Using VASP 6.6.1 with PBE, we go through 9 crystals that contain titanium, one at a time, to find a density of 6.21 g/cm³ within 0.10 g/cm³.

The candidates and their mean atomic mass, which is known in advance, are as follows.

```
candidate            mean atomic mass (u)
TiTeS4 (F-43m)                      50.62
Mg3TiN3 (P6_3/mmc)                  23.26
TiB4 (Pmmm)                         18.22
Ti4C (R-3m)                         40.70
Na3Ti2O (P4/mmm)                    30.12
TiIn5 (I4/mmm)                     103.66
HfTi2S4 (P4/mmm)                    57.49
TiH4 (Cmmm)                         10.38
TiTl2Te3 (P6_3/mcm)                139.90
```

We let earlier results for crystals that contain titanium guide the choice. In those, the ones with a higher mean atomic mass mostly have a higher density.

First up is HfTi2S4. Its density is 5.31 g/cm³. That is too low, so the next candidate should have a higher mean atomic mass: TiIn5, with 103.66 u. It gives 5.35 g/cm³. Since the result is below the target, we pick a crystal with a higher mean atomic mass, namely TiTl2Te3 (139.90 u). It gives 7.12 g/cm³. This search ends without a hit. The guiding rule, together with the three runs made, suggests a mean atomic mass somewhere from 103.66 u to 139.90 u, yet every candidate left to try sits outside that range. The nearest value came from TiIn5, at 5.35 g/cm³.